Exercise: the pressure that gives KBr (rock salt) a chosen density

Problem: for KBr (rock salt), which pressure brings the density to 2.60 g/cm³ within 0.08 g/cm³? Each trial is a PBEsol calculation in the unnamed plane-wave code. Runs are possible only at -2, -1, 0, 0.3, 0.7, 1.5, 3, 5 and 10 GPa.

We begin at 0 GPa and obtain 2.81 g/cm³. The value is too high. We know that pressure raises the density, so -2 GPa is the setting to try, and it yields 2.24 g/cm³. Drawing a straight line through the last two points puts the target near -0.74 GPa. We run the nearest setting, -1 GPa, and get 2.60 g/cm³. Close enough to 2.60 g/cm³, within the tolerance. Done.